This search concerns GaInN2 (P3m1). We want the strain along [1-100] under uniaxial stress at which its maximum zone-centre phonon frequency without LO shift is 628.37 cm⁻¹, within 0.60 cm⁻¹. All runs use PBE in VASP. Only the settings -4.5, -3, -1.5 and 0 % can be used for the runs.

Run 1 is at 0 %. We get 619.33 cm⁻¹. The first setting was at the edge of the range. Its result is too low. The remaining settings all lie on one side of it. Next comes -3 %, which gives 627.97 cm⁻¹. This lies within the tolerance. The search took two runs.